The task is to find the share of W replaced by Nb at which the density of WTeS (R3m) reaches 6.976 g/cm³, within 0.100 g/cm³. Calculations with PBE+D3(BJ) in the unnamed plane-wave code answer this. Calculations are available only at 0, 25, 50, 75 and 100 %.

Run 1 is at 100 % and gives 6.336 g/cm³. The first run used an extreme setting. Its value was too low. Only settings on one side remain. The next run uses 75 %. It gives 7.043 g/cm³. The target of 6.976 g/cm³ is reached within the tolerance. The search ends after two runs. The runs interpolate to about 77.4 % for a value of exactly 6.976 g/cm³.